Finding the biaxial strain in the (11-20) plane that gives CoCu3 (R-3m) a chosen Fermi velocity

We vary the biaxial strain in the (11-20) plane for CoCu3 (R-3m). The goal is a Fermi velocity of 4.175 ×10⁵ m/s, within 0.005 ×10⁵ m/s. The calculations use PBEsol in the unnamed plane-wave code. Settings in between cannot be run. The allowed settings are -4.5, -3, -1.5 and 0 %.

A first run at 0 % gives 4.226 ×10⁵ m/s. The first run was made at an extreme setting. Its result was too high. That leaves only the settings on one side. The next choice is -1.5 %, which gives 4.206 ×10⁵ m/s. The last two runs give a linear estimate of about -3.8 %. The nearest available setting is -4.5 %. There we get 4.120 ×10⁵ m/s. By a straight line through the last two points, the target lies at about -2.6 %. We run at -3 %, the nearest setting. This gives 4.177 ×10⁵ m/s. The search ends here. At -3 % the value is 4.177 ×10⁵ m/s, which meets the target of 4.175 ×10⁵ m/s. It took four runs.